Calculations with PET-OMat-S in UPET are used to find the biaxial strain in the (0001) plane for which HfNbO4 (R-3m) attains a density of 8.80 g/cm³, to within 0.01 g/cm³. The settings considered here are restricted to -3, -2, -1 and 0 %.

A first calculation at 0 % gives 8.60 g/cm³. It is known that stretching a crystal usually lowers its density. With the current value too low, the calculation was therefore repeated at −2 %, which yielded 8.75 g/cm³. A straight line through the last two runs reaches the target at about −2.7 %. The nearest available setting, −3 %, gives 8.80 g/cm³. This lies within the tolerance, and the search was concluded after three runs.

In the table below, the runs are reproduced in the order in which they were made.

\begin{tabular}{lr}
\hline
strain (\%) & density (g/cm³) \\
\hline
0 & 8.60 \\
-2 & 8.75 \\
-3 & 8.80 \\
\hline
\end{tabular}